At what share of Sr replaced by Ca does the lattice parameter c of Sr2BrN (R-3m) reach 21.4773 Å, within 0.0700 Å? We answer this with PET-OMAD-S calculations in UPET. Only a fixed set of settings can be run: 0, 25, 50, 75 and 100 %.

We start at 75 %. The result is 20.8268 Å. That is too low. One run does not tell us which way to go, so we try a second setting, 50 %. It gives 21.2900 Å. That step went the right way, but not far enough. The next run is at 0 %, further on. It gives 21.7735 Å. A straight line through the last two runs reaches the target at about 31 %. The nearest available setting is 25 %. It gives 21.5096 Å. Good, that is within the tolerance. No more runs are needed.

Below is a list of every run just described, kept in the order they were carried out.

| share replaced (%) | c (Å) |
|---|---|
| 75 | 20.8268 |
| 50 | 21.2900 |
| 0 | 21.7735 |
| 25 | 21.5096 |